At which biaxial strain in the (0001) plane would the maximum zone-centre phonon frequency without LO shift of TaSe2 (CdI2 type) come to 272.73 cm⁻¹, within 0.60 cm⁻¹? We answered this with LDA runs in VASP. The available runs covered -2.25, -1.5, -0.75 and 0 % and no other settings.

The first run, at -0.75 %, gave 273.79 cm⁻¹.

The result exceeded the target. To find the direction, a second run followed at 0 %, which gave 270.91 cm⁻¹.

The search ended without a match. -0.75 % and 0 % were adjacent settings whose results bracketed 272.73 cm⁻¹, yet both fell outside the tolerance. -0.75 % came closest with 273.79 cm⁻¹. Linear interpolation put the target at roughly -0.47 %.